## Screening crystals of space group Pm-3m that contain carbon for a given lattice parameter a

We search 8 crystals of space group Pm-3m that contain carbon for a lattice parameter a of 4.076 Å, within 0.030 Å, calculating one candidate after another with optB86b-vdW as implemented in VASP.

The candidates and their known mean atomic mass are as follows.

```
candidate  mean atomic mass (u)
Ru3SnC                     86.8
Hf4C3N                     95.5
ZrRu3C                     81.3
Mn3SnC                     59.1
Hf4CN3                     96.0
Fe3SnC                     59.7
Re3SnC                    137.9
Ru3GaC                     77.0
```

Earlier work on crystals of space group Pm-3m that contain carbon suggests a helpful rule for them: where the mean atomic mass is higher, the lattice parameter a is mostly larger as well. This guides the choice.

Starting with Hf4C3N, the calculation gives 4.602 Å. Since the result is above the target, the next candidate should have a lower mean atomic mass. We pick Mn3SnC (59.1 u), which gives 3.871 Å. A linear estimate from the last two results points to a mean atomic mass near 69.3 u. The nearest remaining candidate is Ru3GaC, at 77.0 u, which yields 4.004 Å. The last two results, joined by a straight line, suggest a mean atomic mass of about 86.7 u. The closest remaining match is Ru3SnC, with 86.8 u, giving 4.074 Å. That settles it: this is the crystal the search set out to find.